### Finding the biaxial strain in the (111) plane that gives CoSi2 (fluorite) the wanted volume per atom

For CoSi2 (fluorite), I look for the biaxial strain in the (111) plane that brings the volume per atom to 12.416 Å³, with a tolerance of 0.010 Å³. Each run is an r2SCAN calculation in VASP. The settings at which I am able to carry out runs are -1.5, -1, -0.5 and 0 %.

I begin at 0 %, which gives 12.499 Å³.

My result is too high at this point. Since stretching a crystal usually gives it more volume, the next setting should be -1 %. It gives 12.349 Å³.

The linear estimate from the last two runs puts the target at about -0.55 %. The nearest setting I can use is -0.5 %, and there I get 12.423 Å³.

This is within the tolerance, so the search ends here.